## Which of the films that contain tin has the wanted ionisation energy

Among 10 films that contain tin, which one has an ionisation energy of 4.584 eV to within 0.100 eV? We calculate the ionisation energy with PBEsol in GPAW 26.7.0, taking one candidate at a time.

We begin from the band gap of the candidates, taken from earlier calculations and given in the table that follows.

```
candidate	crystal structure	film	band gap (eV)
SnPb3Te2Se2(100)	C2/m	21.6 Å	0.181
SnSe(110)	–	8 Å, Se at the surface	0.603
GeSnPCl(11-20)	R3m	5.9 Å	0.347
Cs2SnI6(111)	Fm-3m	13.3 Å	0.249
Cs2SnBr6(111)	Fm-3m	6.2 Å	1.784
Zn2GeSn2O8(100)	C2/m	15.6 Å	1.806
SnPbOF2(100)	Pmmn	8.0 Å	2.587
Sn2PbO3(010)	P2_1/m	5.9 Å	0.946
SiGeSn(100)	Ima2	4.1 Å, H-capped	1.770
Cs2SnCl6(110)	Fm-3m	11.0 Å	2.666
```

The search is guided by a trend seen in earlier results for films that contain tin, namely that those with a larger band gap mostly also have a higher ionisation energy. Our first calculation is for SiGeSn(100), and the result is 4.902 eV. We are above the target, so a crystal with a smaller band gap comes next. For Sn2PbO3(010), with 0.946 eV, the value is 4.552 eV. This value lies within the tolerance of the target, so this crystal is the one we were looking for.